To find the share of Y replaced by Lu that gives YCd (CsCl type) a density of states near the Fermi level of 0.825 states/eV per atom (within 0.010 states/eV per atom), we ran a series of LDA calculations in FLEUR. Structural relaxation was done separately, with r2SCAN, ahead of the calculations reported here. Keep in mind that the calculations are available at 0, 33.3, 66.7 and 100 % and at no other settings.

We start at 66.7 %. This gives 0.852 states/eV per atom. The value is above the target. With only one point we cannot tell the direction, so we try 33.3 %, which gives 0.912 states/eV per atom. Since the last step went the wrong way, we go to the other side, to 100 %, and get 0.802 states/eV per atom. Between the neighbouring settings 66.7 % and 100 % the result passes through the target of 0.825 states/eV per atom, but neither setting lands inside the tolerance. The best available is 100 %, giving 0.802 states/eV per atom. A straight-line estimate places the crossing near 85 %.